Target: a surface energy of 1.325 J/m², within 0.040 J/m², for one of 11 films with (11-20) faces. Calculations are done one at a time with SevenNet-l3i5 in SevenNet.

From previous calculations, the mean nearest-neighbour distance of each candidate is listed below.

\begin{tabular}{lrrr}
\hline
candidate & crystal structure & film & mean nearest-neighbour distance (Å) \\
\hline
GaAlAs2(11-20) & P3m1 & 8.0 Å & 2.45 \\
AlBN2(11-20) & P3m1 & 4.3 Å & 1.58 \\
ZrNbC2(11-20) & R-3m & 8.1 Å & 2.19 \\
AlGa2In2P5(11-20) & R3m & 4.0 Å & 2.36 \\
CdO(11-20) & wurtzite & 9.1 Å & 2.18 \\
LiCoO2(11-20) & R-3m & 7.0 Å & 1.91 \\
MgZnO2(11-20) & R3m & 4.9 Å & 1.92 \\
Al3NiCu(11-20) & P-3m1 & 6.1 Å & 2.43 \\
AlGaInAs3(11-20) & P3m1 & 6.2 Å & 2.50 \\
GaInSb2(11-20) & P3m1 & 6.7 Å & 2.70 \\
KGdSeO(11-20) & R3m & 7.7 Å & 2.46 \\
\hline
\end{tabular}

Among films with (11-20) faces, a larger mean nearest-neighbour distance mostly goes with a lower surface energy, according to earlier results. The choice follows this.

For GaAlAs2(11-20), taken first, the surface energy is 0.568 J/m². To bring the value up, CdO(11-20) is chosen (mean nearest-neighbour distance 2.18 Å, smaller). Result: 0.719 J/m². The result lies below the target. The next candidate therefore has a smaller mean nearest-neighbour distance: LiCoO2(11-20), at 1.91 Å, which gives 1.317 J/m². This is the crystal that was looked for, so the search stops here.